**A survey of crystals of space group Cm for a prescribed transverse speed of sound**

The search covers 14 crystals of space group Cm, of which one with a transverse speed of sound of 4.33 km/s, to within 0.10 km/s, is required. Each candidate is calculated individually with PET-OMat-S in UPET 0.3.1. For each candidate, the mean nearest-neighbour distance has been determined in earlier calculations. These values are collected below.

| candidate | mean nearest-neighbour distance (Å) |
|---|---|
| GeSn6C | 2.48 |
| MgZnCd4Te6 | 2.78 |
| AlGa5Sb6 | 2.69 |
| Sc2AlGaN4 | 2.12 |
| Bi3As | 2.91 |
| SiGe4Sn5 | 2.58 |
| Ca4I5Br3 | 3.02 |
| Si4GeSnPbC5 | 1.99 |
| TaMo3CN | 2.12 |
| Mg4BeCdTe6 | 2.67 |
| Si7Ge3SnC | 2.26 |
| Al2InB3As6 | 2.21 |
| Sc3GaInN5 | 2.21 |
| In5Sb2AsP2 | 2.66 |

In earlier results for crystals of space group Cm, the mean nearest-neighbour distance and the transverse speed of sound mostly move in opposite directions, those with a larger mean nearest-neighbour distance having a lower transverse speed of sound. This serves as a guide to the choice.

1. The search begins with Ca4I5Br3, whose transverse speed of sound is calculated to be 1.39 km/s.
2. This result is too low, so a crystal with a smaller mean nearest-neighbour distance is taken next: Sc3GaInN5, with a mean nearest-neighbour distance of 2.21 Å. It gives 4.40 km/s.

With this value, the crystal meets the target of 4.33 km/s and the search is complete after two runs.